Search over biaxial strain in the (0001) plane for a specified minimum direct gap of LiTaO3 (R3c)

The aim is to find the biaxial strain in the (0001) plane that brings the minimum direct gap of LiTaO3 (R3c) to 3.736 eV, within a tolerance of 0.006 eV. The calculations are carried out with PBEsol in Quantum ESPRESSO. No settings other than -1.2, 0, +1.2 and +2.4 % could be computed in this series.

A first calculation was made at -1.2 %. It gave 3.804 eV. Because the first run was made at the extreme setting and its result was too high, the search can proceed in one direction only. The run at 0 % followed and gave 3.777 eV. The direction was correct but the step too small. Continuing to +1.2 % gave 3.738 eV. The result agrees with the target of 3.736 eV within the tolerance, so no further runs are needed. The search took three runs.